This search aims to identify, among 10 crystals of space group P6_3/mmc, one whose density of states near the Fermi level equals 0.397 states/eV per atom within 0.010 states/eV per atom. The density of states near the Fermi level of each candidate is computed individually with PW91 in GPAW. The table below gives the known mean atomic mass of every candidate.

```
candidate,mean atomic mass (u)
Al,27
Pd2Ge,95
ReC2,70
ReB2,69
Pt2Ge,154
TiGe,60
InC,63
Li2AgP,38
TaGe,127
NbC,52
```

In earlier results for crystals of space group P6_3/mmc, the densities of states near the Fermi level and mean atomic masses mostly rise together: a higher mean atomic mass goes with a higher density of states near the Fermi level. The search draws on this.

The first candidate is ReB2, with a calculated density of states near the Fermi level of 0.217 states/eV per atom.

The result lies below the target. Moving to a higher mean atomic mass, the next candidate is Pd2Ge (95 u), which gives 0.563 states/eV per atom.

The straight line defined by the two most recent results reaches the target at a mean atomic mass near 83 u. Accordingly, ReC2 is calculated next, its mean atomic mass of 70 u being the closest among those left. The result is 0.397 states/eV per atom.

This lies within the tolerance, and the crystal is accordingly the one being looked for.